For Ga2SeS (P6_3mc), the aim is a volume per atom of 24.05 Å³ within 0.04 Å³, reached by varying the biaxial strain in the (0001) plane. The runs use revPBE+D3 in GPAW. Calculations are available only at the settings -0.75, 0, +0.75 and +1.5 %.

At 0 %, the initial run gives 23.58 Å³. It is known that stretching a crystal usually gives it more volume. As the result so far is too low, the search moves to +0.75 %, where the value is 23.83 Å³.

The last two runs, joined by a straight line, point to roughly +1.41 %. At +1.5 %, the closest setting that can be used, the result is 24.07 Å³. With the result inside the tolerance, the search is complete after three runs.